# GaS (R-3m): adjusting the number of layers to reach a given band gap

In this exercise we ask at which number of layers the band gap of GaS (R-3m) reaches 2.46 eV, within 0.04 eV. We answer the question with r2SCAN+rVV10 calculations in VASP. All calculations start from structures that were relaxed with PBE+D3(BJ) in a previous step. You are limited to the settings 1, 2, 3 and 4 layers, and no runs can be made at values in between.

The first calculation, at 4 layers, yields 2.09 eV. Run one took an extreme setting and fell short. Settings on one side are all that is left. Trying 2 layers gives 2.44 eV. This result is within the tolerance, which completes the search.